Question: which of 11 crystals that contain zinc reaches a Debye temperature of 346 K, within 6 K? Candidates are taken one by one and calculated with PET-MAD-S 1.6 in UPET. Here are the volumes per atom of all candidates, taken from earlier calculations.

```
candidate      structure  volume per atom (Å³)
Mg3ZnSe4            R-3m                20.128
ZnIrRuSn            P4mm                14.964
Zn4CdTeSe4           R3m                24.931
Zn2Hg2SeS3          Pmm2                23.429
Li5Zn              P-62m                17.522
Mg2Zn2TeSe3           Cm                26.029
TiZnI6               R-3                33.804
ZnO             wurtzite                11.802
ZnS          zinc blende                19.580
SrCa3Zn2P4          Amm2                26.792
Zn3Cd5SeS7           R3m                23.523
```

The choice is guided by a trend seen earlier for crystals that contain zinc. Those with a larger volume per atom mostly show a lower Debye temperature.

We start with Zn4CdTeSe4. Its Debye temperature comes out as 240 K.

That is below the target, so the next candidate has a smaller volume per atom: ZnIrRuSn, at 14.964 Å³. It gives 348 K.

This crystal is the one that was looked for, so the search stops here.